Adjusting thickness of a film with (110) faces in AlP (zinc blende) until the minimum direct gap matches the target

I am searching for the thickness of a film with (110) faces that brings the minimum direct gap of AlP (zinc blende) to 2.432 eV, within 0.040 eV. Each run is a PBE calculation in GPAW 26.7.0. Runs are possible at 3.9, 7.7, 11.6 and 15.5 Å and at no other setting.

Starting at 15.5 Å, I get 1.672 eV.

My starting point was already at the end of the range, and the result there was too low. That leaves only one direction to go, so the next run was 7.7 Å, which gave 1.816 eV.

Closer, but not there yet. Going further in the same direction, 3.9 Å gives 2.431 eV.

Close enough to 2.432 eV. Search done.

All runs from this entry, in the order I carried them out, are in the table below.

| thickness (Å) | minimum direct gap (eV) |
|---|---|
| 15.5 | 1.672 |
| 7.7 | 1.816 |
| 3.9 | 2.431 |